The aim was to find the biaxial strain in the (11-20) plane for which LiTiS2 (P-3m1) has a Drude plasma energy of 3.71 eV, to a tolerance of 0.01 eV. Calculations were carried out with PBE in SIESTA. Runs are available at -0.8, 0, +0.8 and +1.6 % and at no other settings.

The first run was performed at +1.6 % and gave 3.60 eV.

The result at the limiting setting was too low, which left a single direction open for the search. The value obtained with +0.8 % was 3.64 eV.

A straight line through the last two points reaches the target at about -0.60 %. The nearest available setting is -0.8 %, which gave 3.71 eV.

The result is within the tolerance, and no further runs were needed. In total the search took three runs.